For SiC (P6_3mc), the biaxial strain in the (10-10) plane required to bring the density to 3.188 g/cm³, within 0.005 g/cm³, was established by a series of PET-MAD-S 1.6 calculations with UPET 0.3.1. The search is limited to the values -1, -0.5, 0, +0.5 and +1 %, at which calculations can be performed.

The first calculation, performed at -0.5 %, yielded 3.242 g/cm³. The value obtained so far was too high. Since stretching a crystal usually lowers its density, the search moved to 0 %, which gave 3.214 g/cm³. A linear estimate based on the last two results places the target near +0.46 %. The closest available setting is +0.5 %, at which 3.189 g/cm³ was obtained. Agreement within the tolerance was thereby reached after three runs, and the search was ended.